**Dependence of the lattice parameter a of CuH4Cl2O2 (Pmna) on pressure**

Calculations with r2SCAN+D3(BJ) in VASP were used to find the pressure at which CuH4Cl2O2 (Pmna) has a lattice parameter a of 7.8080 Å, within 0.0100 Å. The calculations are limited to 0, 2.5, 5 and 7.5 GPa.

A first calculation at 0 GPa yielded 7.9272 Å. So far the result is too high. It is known that pressure usually shortens the lattice parameters. The search therefore moves to 2.5 GPa. There the value is 7.8054 Å. This lies within the tolerance of the target value. No further runs are needed. From interpolation between the runs, exactly 7.8080 Å corresponds to about 2.45 GPa.